**Searching over the pressure for a target density in CoNiW4 (R-3m)**

For CoNiW4 (R-3m), which pressure gives a density of 14.998 g/cm³, to within 0.030 g/cm³? Calculations with PET-OMat-S, run in UPET 0.3.1, will tell us. Calculations can only be run at the following settings: 0, 3, 6 and 9 GPa.

At 0 GPa, the first calculation gives 14.831 g/cm³. The value so far is too low. Since pressure raises the density, the next setting should be 6 GPa, which gives 15.197 g/cm³. A linear estimate from the last two runs puts the target at about 2.7 GPa. The nearest setting we can use is 3 GPa, giving 15.016 g/cm³. That is within the tolerance, so the search finishes after three runs.